Sc3InN4 (Pmm2): adjusting biaxial strain in the (001) plane to reach a chosen mean nearest-neighbour distance

We look for the biaxial strain in the (001) plane that gives Sc3InN4 (Pmm2) a mean nearest-neighbour distance of 2.142 Å, to within 0.001 Å, using r2SCAN in VASP. We can run the calculations only at 0, +1, +2 and +3 %.

We begin with 0 %, which yields 2.145 Å.
The value from the first run, at an end of the range, is too high. The search therefore continues on the remaining side with +1 %, and the result is 2.142 Å.
This is within the tolerance, so the search stops here.